The aim was to find which of 13 crystals that contain rhodium had a degree of spin polarisation near the Fermi level of 58 %, within 2 %. The degree of spin polarisation near the Fermi level was calculated for one candidate at a time with r2SCAN in VASP. Structure relaxation had been done earlier with PBE.

For all candidates, the mean atomic mass was known beforehand:

| candidate | mean atomic mass (u) |
|---|---|
| CoRh (WC type) | 80.92 |
| Co3Rh (Cmmm) | 69.93 |
| Al3CoPtRh (P4mm) | 72.98 |
| FeNi2Rh (P3m1) | 69.04 |
| CoRh (CsCl type) | 80.92 |
| Co2NiRh (Pmm2) | 69.87 |
| CuRh2 (I4/mcm) | 89.79 |
| CoRh (P3m1) | 80.92 |
| LiRhF6 (R-3) | 27.98 |
| Sr2RhO4 (I4/mmm) | 48.88 |
| CuRh (Pmma) | 83.23 |
| MnCd2Rh (Heusler) | 95.67 |
| Co3Rh (Cu3Au type) | 69.93 |

The choice of candidates followed a trend seen in earlier results for crystals that contain rhodium: where the mean atomic mass was higher, the degree of spin polarisation near the Fermi level was mostly lower. For LiRhF6, the first candidate, the result was 100 %. The result lay above the target. The next candidate, FeNi2Rh, had a higher mean atomic mass (69.04 u) and gave 68 %. Above target, so the search moved to a higher mean atomic mass: Al3CoPtRh (72.98 u) gave 25 %. Too low. A lower mean atomic mass was sought, and Co2NiRh, at 69.87 u, gave 58 %. This was the crystal sought, and the search for 58 % ended after four runs.